We want the mean nearest-neighbour distance of GeSnBi4Te8 (single layer) to come to 3.0032 Å, give or take 0.0010 Å, by changing the strain along the line at right angles to a shortest lattice vector under uniaxial stress. Each run is a calculation with PBEsol in GPAW. Only the following settings are available for runs: -1, 0, +1 and +2 %.

A first calculation at 0 % yields 3.0054 Å. Our current result is too high. We know that stretching a crystal usually moves its atoms apart, and this tells us to move to -1 %. There the value is 3.0003 Å. The available settings -1 % and 0 % are neighbours, and the target of 3.0032 Å lies between their results, yet neither result is within the tolerance. The closest of the two is 0 %, with 3.0054 Å. A straight line between the two results reaches the target at about -0.4 %.